**Selecting among crystals of space group R3 by minimum optical phonon frequency**

The question to be answered is which of 14 crystals of space group R3 has a minimum optical phonon frequency of 55 cm⁻¹, within 4 cm⁻¹. The minimum optical phonon frequency is calculated for one candidate at a time with PET-OMat-S in UPET.

The bulk modulus of each candidate is known from earlier calculations and is listed in the table below.

\begin{tabular}{lr}
\hline
candidate & bulk modulus (GPa) \\
\hline
AlFe2SbO6 & 171.84 \\
MgTiBi2S6 & 53.17 \\
Ti2ZnNiO6 & 172.43 \\
VCr3Si4 & 177.57 \\
Si3Pb3N8 & 131.85 \\
VZn2BO6 & 128.30 \\
TiFe2PbO6 & 144.59 \\
FeNi2TeO6 & 151.10 \\
MgCdGePbO6 & 135.90 \\
BaHfMn2O6 & 110.14 \\
Co3Ni3Pd & 172.71 \\
ScGaBi2O6 & 101.48 \\
Sc2FeCoO6 & 175.81 \\
BaHfAl2O6 & 141.08 \\
\hline
\end{tabular}

Earlier results for crystals of space group R3 show that those with a higher bulk modulus mostly have a higher minimum optical phonon frequency. This is used to guide the choice of the next candidate.

1. The search is begun with FeNi2TeO6, for which 146 cm⁻¹ is obtained.
2. This is too high, so a crystal with a lower bulk modulus is taken next: MgTiBi2S6, whose bulk modulus is 53.17 GPa. It gives 56 cm⁻¹.

Since the target of 55 cm⁻¹ is met within the tolerance, this crystal is taken as the answer.